### Adjustment of strain along [001] under uniaxial stress toward a set mean nearest-neighbour distance for AlGa2Sb3 (Pm)

At which strain along [001] under uniaxial stress does the mean nearest-neighbour distance of AlGa2Sb3 (Pm) come to 2.6954 Å, within 0.0009 Å? This was answered with PET-OMat-S calculations in UPET 0.3.1. Runs were possible only at -1, 0, +1 and +2 %.

At 0 %, the first run gave 2.6920 Å. The value so far was too low. Since stretching a crystal usually moves its atoms apart, the next run used +2 %, which gave 2.6978 Å. A straight line through the two latest runs gave about +1.2 % for the target, so the next run was at +1 %, the closest available. It gave 2.6949 Å. This was close enough to 2.6954 Å to end the search. In total it took three runs.